We are looking for a crystal with a band gap of 1.670 eV, within 0.200 eV, among 14 crystals that contain sulfur. The band gap of each candidate is calculated with HSE06@PBE in GPAW 26.7.0, one by one. For the geometry, an earlier relaxation with PBEsol was used.

Each candidate's mean atomic mass is known in advance, as the table shows:

```
candidate         mean atomic mass (u)
GaInHgS4 (I-4)                      73
GeSnSeS3 (P1)                       61
Cd4Te2SeS (Pm)                     102
Al2In2SeS3 (Pm)                     57
CsRbS3 (Cmc2_1)                     63
Cd4Te3S (Pm)                       108
Pb2SeS (P4/mmm)                    131
SnSO4 (Pnma)                        36
Zn5TeSeS3 (P1)                      63
Na3LiS4 (P-6m2)                     26
Ag5PS4Cl2 (Amm2)                    64
Mg2SO (P4/mmm)                      24
LiInAg6S4 (I222)                    75
MgHg2S3 (Pmn2_1)                    87
```

The choice is guided by a pattern seen earlier in crystals that contain sulfur. Those whose mean atomic mass is higher mostly have a smaller band gap.

The first candidate is Al2In2SeS3, with a band gap of 2.096 eV. That is too high, so the next pick has a higher mean atomic mass: Ag5PS4Cl2, at 64 u. It gives 2.616 eV. With Ag5PS4Cl2, the value moved away from the target rather than toward it. The mean atomic mass is a guide, not the whole answer, so we carry on. Since the result is too high, the search turns to MgHg2S3, whose mean atomic mass is higher at 87 u. Its result is 1.195 eV. Drawing a straight line through the last two points suggests a mean atomic mass of roughly 79 u. The nearest remaining candidate is LiInAg6S4 (75 u), which gives 1.655 eV. This is the crystal we were looking for.